Using VASP at the mBJ level, we searched for the pressure giving MgZnO2 (Cm) a band gap of 3.84 eV, within 0.01 eV. Relaxation of the structures had been done with PBEsol ahead of these runs. Calculations can only be run at the following settings: 0, 3, 6 and 12 GPa.

A first calculation at 0 GPa yields 3.78 eV. Starting from an extreme setting gave a value below the target. That leaves only the settings on one side, and 6 GPa comes next, at 3.87 eV.

The last two points, joined by a straight line, meet the target at about 4.0 GPa. We used 3 GPa, the nearest setting, which gives 3.84 eV. This is close enough to 3.84 eV, and the search ends after three runs.

All runs are collected in the following table, in the order in which they were performed.

| pressure (GPa) | band gap (eV) |
|---|---|
| 0 | 3.78 |
| 6 | 3.87 |
| 3 | 3.84 |